We want to find, among 13 crystals of space group P-3m1, one with a formation energy of -0.7191 eV/atom, give or take 0.0800 eV/atom. Candidates are calculated one after another with r2SCAN+D3(BJ) in the unnamed code. For every candidate, the mean atomic mass is known in advance and is listed below.

| candidate | mean atomic mass (u) |
|---|---|
| ScGaCu2O4 | 38 |
| Zr3PtSe8 | 92 |
| Zn2Al2Se5 | 64 |
| W2Se3S | 106 |
| Ti3CN2 | 31 |
| Mo2Se3S | 77 |
| Ba2SrCaNb2O9 | 49 |
| V2Pd3S8 | 52 |
| Zr2Se3S | 75 |
| PtTeSe | 134 |
| ZrMo2O8 | 37 |
| Pt3SnS8 | 80 |
| LuInCu2O4 | 60 |

The choice is guided by earlier results for crystals of space group P-3m1, in which candidates with a higher mean atomic mass mostly have a higher formation energy. For Zn2Al2Se5, the first candidate, the calculated formation energy is -0.8027 eV/atom. The result is too low. Choosing a higher mean atomic mass, we take Zr2Se3S, whose mean atomic mass is 75 u, and get -1.4731 eV/atom. With Zr2Se3S, the result moves further from the target rather than closer, so the mean atomic mass alone cannot guide the search. We keep going. Since the value is too low, a crystal with a higher mean atomic mass comes next. That is W2Se3S, at 106 u, and it yields -0.7047 eV/atom. That makes this the crystal we were after, and the search is complete.